The search here runs through 11 crystals of space group P-42m, looking for a band gap of 2.182 eV within 0.100 eV. Each candidate is calculated in turn with LDA, using CP2K. Before these calculations, the crystal structures had been relaxed with PBEsol.

Each candidate comes with a known mean atomic mass, shown in the following table.

```
candidate,mean atomic mass (u)
ScAl2GaN4,28.1
AlGa2AsN4,37.2
AlGa6InN8,42.0
ScAlGa2N4,33.4
Al2GaSbN4,37.7
Co8GeN,55.8
YAl2GaN4,33.6
Al2GaInN4,36.8
Sc6AlInN8,32.7
ScAl2BN4,20.7
LaScAl4Bi2O12,45.1
```

A useful pattern holds for crystals of space group P-42m in earlier results: a higher mean atomic mass mostly comes with a smaller band gap.

The first candidate is Co8GeN, and its band gap comes out as 0.000 eV.

Since the value is below the target, Al2GaSbN4 follows, its mean atomic mass of 37.7 u being lower. It returns 0.000 eV.

Below the target, then. Next in line is ScAl2BN4, chosen for its lower mean atomic mass of 20.7 u, and it gives 2.265 eV.

This crystal fits, and the search ends here.